Selecting from films with (010) faces by ionisation energy

The task is to find, among 15 films with (010) faces, a crystal whose ionisation energy is 3.93 eV to within 0.09 eV. Candidates are computed one by one with revPBE in SIESTA. Note for reference: the atomic positions and cells were relaxed with PBEsol before these calculations were run.

The following table collects the band gap of the candidates, as found in earlier calculations.

| candidate | crystal structure | film | band gap (eV) |
|---|---|---|---|
| Pb5Te3Se2(010) | C2/m | 6.3 Å | 1.146 |
| Si3Ge(010) | Cc | 6.7 Å, H-capped | 0.649 |
| YSc2AlN4(010) | Cm | 6.3 Å | 1.682 |
| HfTiO4(010) | P2_12_12 | 10.2 Å | 2.917 |
| Na2LiN3O6(010) | Imm2 | 15.4 Å | 2.183 |
| AlGaInAs3(010) | Cm | 4.1 Å | 1.791 |
| Y3AlO6(010) | Cm | 5.2 Å | 3.044 |
| Si4GeC3(010) | Cm | 8.0 Å | 0.568 |
| Al2GaIn3As3P3(010) | Cm | 18.4 Å | 1.155 |
| Ag2Te(010) | P2_1/c | 4.4 Å | 0.454 |
| CsPbI3(010) | Pnma | 9.5 Å | 2.843 |
| La2MgTiO6(010) | P2_1/c | 5.6 Å | 3.384 |
| Ca2CuO3(010) | Immm | 7.6 Å | 0.576 |
| Li2TiO3(010) | C2/c | 4.3 Å | 2.279 |
| ScAlN2(010) | C2/m | 4.5 Å | 0.379 |

For films with (010) faces, previous results suggest that the ionisation energy is mostly higher where the band gap is larger. The choice is guided by this.

1. The first candidate is Pb5Te3Se2(010), with an ionisation energy of 4.25 eV.
2. To bring the value down, we pick Si3Ge(010), whose band gap of 0.649 eV is smaller. This yields 4.19 eV.
3. The value exceeds the target, so we turn to a crystal with a smaller band gap. For Ag2Te(010), at 0.454 eV, the result is 3.99 eV.

This is the crystal we were looking for, and the search ends here.